We are looking for a crystal among 10 crystals that contain tellurium whose minimum direct gap is 2.572 eV, give or take 0.090 eV. Each candidate is calculated separately with TM in VASP.

The table below lists the mean atomic mass of each candidate, which is already known.

<table>
<tr><th>candidate</th><th>mean atomic mass (u)</th></tr>
<tr><td>ZnTe (R3m)</td><td>96</td></tr>
<tr><td>MgTe (rock salt)</td><td>76</td></tr>
<tr><td>Li2SnTe3 (Imm2)</td><td>86</td></tr>
<tr><td>Pb4TeSe3 (Cmmm)</td><td>149</td></tr>
<tr><td>MgTe (zinc blende)</td><td>76</td></tr>
<tr><td>TeO2 (P4_12_12)</td><td>53</td></tr>
<tr><td>Mg2GaAgTe4 (I-42m)</td><td>92</td></tr>
<tr><td>GaAgTe2 (I-42d)</td><td>108</td></tr>
<tr><td>MgTe (wurtzite)</td><td>76</td></tr>
<tr><td>ZnTe (zinc blende)</td><td>96</td></tr>
</table>

The choice is guided by what earlier results show for crystals that contain tellurium: where the mean atomic mass is higher, the minimum direct gap is mostly smaller. First we calculate ZnTe (R3m) and get 1.642 eV. Since the result is too low, the next candidate should have a lower mean atomic mass. We take MgTe (rock salt) (76 u) and get 2.514 eV. That matches the target within the tolerance, and the search ends with this crystal.